At which thickness of a film with (001) faces does the work function of LaSb (rock salt) come to 3.87 eV, within 0.01 eV? The question was answered with PBEsol calculations carried out in VASP. Runs are available at 9.7, 12.9, 16.1 and 19.4 Å and at no other settings, which means the setting in question can only be one of these.

The initial run is made at 16.1 Å and gives 3.89 eV. This is too high, and since one run alone does not show which way to go, a second run is made at 19.4 Å, giving 3.96 eV. That step led in the wrong direction, and a run on the opposite side, at 12.9 Å, yields 3.87 eV. This lies within the tolerance, so the search ends here after three runs.